## The volume per atom of TiNbO4 (P-4m2) and the pressure needed to reach a given value

The question for TiNbO4 (P-4m2) is this: at which pressure does its volume per atom come to 9.880 Å³, within 0.020 Å³? Calculations with PBEsol in the unnamed plane-wave code will tell us. In answering this, we are restricted to the settings at which a run can be made, namely 0, 1.5, 3 and 6 GPa.

The first run, at 0 GPa, gives 10.055 Å³. So far the result is too high. Physics tells us that pressure lowers the volume per atom, and following that hint we move to 1.5 GPa, where the value comes out at 9.966 Å³.

If we draw a straight line through the last two results, it meets the target at roughly 2.9 GPa. We therefore run at 3 GPa, the closest setting available, and obtain 9.883 Å³. The result therefore lies close enough to the target of 9.880 Å³, and we stop after three runs.